Sought among 11 crystals that contain gallium: a formation energy of -0.5601 eV/atom, within 0.0600 eV/atom. Candidates are calculated one at a time with r2SCAN+rVV10 in the unnamed plane-wave code. Known mean nearest-neighbour distances of the candidates, taken from earlier calculations, are listed below.

| candidate | mean nearest-neighbour distance (Å) |
|---|---|
| Nb2GaC (R-3m) | 2.342 |
| LiGaS2 (I-42d) | 2.311 |
| LaLuGa2O6 (I-42m) | 2.035 |
| Ga3O4 (Fd-3m) | 2.016 |
| ScGa3GeTe7 (P3m1) | 2.795 |
| Al3GaSbN3 (P3m1) | 2.008 |
| Ga2AsN (Cm) | 2.082 |
| Ga4SbAsP2 (I-42m) | 2.423 |
| AlGa2SbAs2 (Pm) | 2.477 |
| GaSe (P6_3mc) | 2.445 |
| Al3GaInP5 (R3m) | 2.376 |

Previous results for crystals that contain gallium mostly pair a larger mean nearest-neighbour distance with a higher formation energy, and candidates are chosen accordingly.

For Ga3O4, the first candidate, formation energy is -1.8254 eV/atom. Since the target is undershot, the next candidate is Al3GaInP5, whose mean nearest-neighbour distance is larger at 2.376 Å, and it returns -0.5904 eV/atom. This crystal is the one looked for, and the search ends here.